Tuning the mean nearest-neighbour distance of Fe2PO5 (I4_1/amd) by pressure

The question here is which pressure gives Fe2PO5 (I4_1/amd) a mean nearest-neighbour distance of 1.7043 Å, within 0.0010 Å, and we settled it with PBEsol calculations in VASP 6.6.1. Calculations are available only at 0, 2.5, 5 and 10 GPa, so the answer is limited to these settings.

The first run, at 0 GPa, gives 1.7297 Å. The value so far is too high, and since pressure usually brings the atoms closer together, the next run moved to 2.5 GPa, which gave 1.7231 Å. The last two runs, joined by a straight line, suggest roughly 9.6 GPa, and the nearest setting we could use, 10 GPa, yields 1.7038 Å. This is within the tolerance, which ends the search after three runs.